## Search among films that contain platinum for a given electron affinity

Which of 12 films that contain platinum has an electron affinity of 4.02 eV, within 0.05 eV? We calculate the electron affinity for one candidate at a time with HSE06@PBE in GPAW. Before these calculations, all structures had been relaxed with PBE. Earlier calculations give the band gap of every candidate. The values are listed below.

| candidate | crystal structure | film | band gap (eV) |
|---|---|---|---|
| K2PtCl6(111) | Fm-3m | 17.3 Å | 3.3 |
| Cs2PtBr4F2(110) | – | 8 Å, F at the surface | 2.9 |
| PtSiS(001) | P2_13 | 11.7 Å | 1.1 |
| Pd3Pt3Se2S4(100) | – | 9 Å, Se at the surface | 0.9 |
| Cs2PtI2Br4(110) | – | 8 Å, I at the surface | 1.8 |
| Cs2PtBr6(110) | – | 8 Å, Br at the surface | 2.7 |
| K2PtF6(10-10) | P-3m1 | 5.1 Å | 4.6 |
| PdPtS2(100) | – | 9 Å, S at the surface | 1.0 |
| CsRbPtCl6(110) | F-43m | 3.7 Å | 3.7 |
| PtSnSe4(110) | Imma | 10.9 Å | 0.9 |
| Cs2PtBr4Cl2(110) | – | 8 Å, Cl at the surface | 2.9 |
| K2PtBr6(111) | Fm-3m | 12.2 Å | 2.4 |

The choice follows a trend seen in earlier results for films that contain platinum. When the band gap is larger, the electron affinity is mostly smaller.

1. We start with Cs2PtBr6(110). It gives 4.48 eV.
2. Above the target, so we move to a larger band gap. K2PtCl6(111) has 3.3 eV and gives 4.55 eV.
3. The result for K2PtCl6(111) moved away from the target, against the rule of thumb. So band gap is not all that counts. The search goes on. We are above the target and move to K2PtF6(10-10), whose band gap of 4.6 eV is larger. This gives 2.58 eV.
4. By a straight line through the last two points, the target lies at a band gap near 3.6 eV. We pick CsRbPtCl6(110), with 3.7 eV. It gives 4.04 eV.

This is the crystal the search looked for.